Among 17 crystals that contain phosphorus, I searched for one with a minimum direct gap within 0.080 eV of 3.582 eV, calculating the candidates one at a time with PBE0 in VASP. All calculations start from structures that I relaxed earlier with PBEsol. The known mean atomic mass of the candidates is as follows.

```json
[
  {"candidate": "GaAlP2", "structure": "Cm", "mean atomic mass (u)": 40},
  {"candidate": "Ga3InP4", "structure": "P-4m2", "mean atomic mass (u)": 56},
  {"candidate": "Al4As3P", "structure": "Pmm2", "mean atomic mass (u)": 45},
  {"candidate": "B2PN", "structure": "P3m1", "mean atomic mass (u)": 17},
  {"candidate": "Ga3InP4", "structure": "P-43m", "mean atomic mass (u)": 56},
  {"candidate": "Ga3Sb2P", "structure": "Imm2", "mean atomic mass (u)": 81},
  {"candidate": "Al7SbAs2P4", "structure": "Cm", "mean atomic mass (u)": 42},
  {"candidate": "Al4BiSbP2", "structure": "Pmm2", "mean atomic mass (u)": 63},
  {"candidate": "Ga7SbAs2P4", "structure": "Cm", "mean atomic mass (u)": 63},
  {"candidate": "AlInP2", "structure": "F-43m", "mean atomic mass (u)": 51},
  {"candidate": "Al5As4P", "structure": "R3m", "mean atomic mass (u)": 47},
  {"candidate": "Al6Sb3AsP2", "structure": "Pmm2", "mean atomic mass (u)": 55},
  {"candidate": "Ag3PS4", "structure": "Pmn2_1", "mean atomic mass (u)": 60},
  {"candidate": "Ga4As3P", "structure": "Pc", "mean atomic mass (u)": 67},
  {"candidate": "In3As2P", "structure": "P3m1", "mean atomic mass (u)": 88},
  {"candidate": "Al5InP6", "structure": "P3m1", "mean atomic mass (u)": 36},
  {"candidate": "AlPO4", "structure": "I-4", "mean atomic mass (u)": 20}
]
```

I relied on a trend seen in earlier results for crystals that contain phosphorus: where the mean atomic mass is higher, the minimum direct gap mostly falls.

I started with AlPO4, which gives 8.304 eV. Too high, so I looked for a higher mean atomic mass and took Ga3Sb2P (81 u). The result is 1.698 eV. That is too low, so I turned next to a crystal with a lower mean atomic mass: Ga3InP4 (P-4m2), whose mean atomic mass is 56 u. It gives 2.929 eV. A straight line through the last two results puts the target at a mean atomic mass of about 43 u. Of the remaining candidates, Al7SbAs2P4 comes closest (42 u), and it gives 2.045 eV. The result for Al7SbAs2P4 moved away from the target, against the rule of thumb, so the mean atomic mass is not all that counts. I continue the search. Since the result is too low, the next candidate has a lower mean atomic mass. I chose Al5InP6 (36 u), which gives 3.557 eV. The candidate Al5InP6 gives 3.557 eV and meets the target of 3.582 eV, after five runs.